This section describes how I searched for the pressure at which the mean nearest-neighbour distance of Ti2CuAuSi4 (P-4m2) equals 2.5542 Å within 0.0030 Å, with calculations at the MACE-MPA-0 level in MACE. Only 0, 5, 10 and 15 GPa can be used as settings.

A first run at 15 GPa results in 2.5185 Å. At this point the result was too low. It is known that pressure usually brings the atoms closer together, so the next run used 10 GPa and gave 2.5355 Å. Drawing a straight line through the two most recent results puts the target at roughly 4.5 GPa. The nearest setting I can use is 5 GPa. It gives 2.5558 Å. This is within the tolerance of the target, so I stopped the search here.